This search aims to find which of 9 crystals of four elements reaches an effective hole mass of 1.766 mₑ, to within 0.050 mₑ. The calculations use AM05 in VASP, one crystal after another. Before these calculations, the crystal structures had been relaxed with a different method, PBE. Earlier calculations already provide the band gap of each candidate, listed in the table below.

| candidate | band gap (eV) |
|---|---|
| ScPb2SbO6 (Imm2) | 2.799 |
| Mg3ZnCd2O6 (C2/m) | 1.366 |
| BaCuAgO2 (C2/c) | 1.678 |
| LiNb2HO6 (R3) | 3.036 |
| Si2GeSnO8 (P2/m) | 2.146 |
| Rb2CdSnI6 (P4/m) | 0.936 |
| Li2GaInO4 (C222_1) | 2.345 |
| LuYAl2O6 (Imm2) | 4.455 |
| GaAgSeS (C2) | 0.477 |

Among crystals of four elements, the band gap and the effective hole mass tend to rise together in earlier results, so a larger band gap points to a larger effective hole mass. This helps decide where to look.

The first candidate is BaCuAgO2, and its effective hole mass comes out at 0.877 mₑ. That is too low, so the next candidate should have a larger band gap: LiNb2HO6, with 3.036 eV. It gives 1.797 mₑ. That falls inside the tolerance, so this is the crystal the search set out to find.